In this example we search among 15 crystals of three elements. The goal is a volume per atom of 12.21 Å³, within 1.00 Å³. We run r2SCAN+D3(BJ)-ATM calculations in the unnamed code, one candidate after another. The table below lists the mean atomic mass of every candidate. These values are already known.

```
candidate  structure  mean atomic mass (u)
HfTiS4         P-3m1                  59.1
Mo4Te3Se5         Pm                  96.8
Ba3Zr2Te7     I4/mmm                 124.0
HfTaSe4         P2/m                 112.6
ScBN2           R-3m                  20.9
Ga2InN3       P6_3mc                  49.4
Cd4SeS3         P3m1                  78.1
Zn4TeSe3        P3m1                  78.3
MgSnO2        P4/nmm                  43.8
In4Bi3Sb       P-43m                 151.0
WMoSe4          Pmmn                  99.3
In4As3P         Cmm2                  89.4
MgSiAs2        I-42d                  50.6
HfSnS4          P2/m                  70.9
MgZn4O5         Imm2                  36.6
```

For crystals of three elements, a higher mean atomic mass mostly goes with a larger volume per atom. Earlier results show this. It helps us pick the next candidate.

1. The search starts at In4Bi3Sb. There the volume per atom is 37.19 Å³.
2. The result is above what we want. We turn to MgSnO2, which has a lower mean atomic mass of 43.8 u. Its calculation gives 14.51 Å³.
3. A linear estimate from the last two results places the target near a mean atomic mass of 32.9 u. The closest remaining candidate is MgZn4O5, at 36.6 u, giving 11.71 Å³.

This crystal is the one we wanted. The search ends after three runs.